I looked for the biaxial strain in the (100) plane that brings the density of Ti10SiGe5 (Amm2) to 5.529 g/cm³, within 0.010 g/cm³, using PET-OMAD-S in UPET and trying one setting after another. I should add that I can only run the calculations at 0, +1, +2 and +3 % and at nothing in between.

The first run, at 0 %, gave 5.804 g/cm³. The value so far was too high, and since stretching a crystal usually lowers its density, the next setting had to lie on the side that corrects this. I chose +2 %, which gave 5.622 g/cm³. Drawing a straight line through the last two results puts the target at roughly +3.0 %. The closest setting I could use was +3 %, and there the result was 5.532 g/cm³. Since this lies within the tolerance, the search was complete after three runs.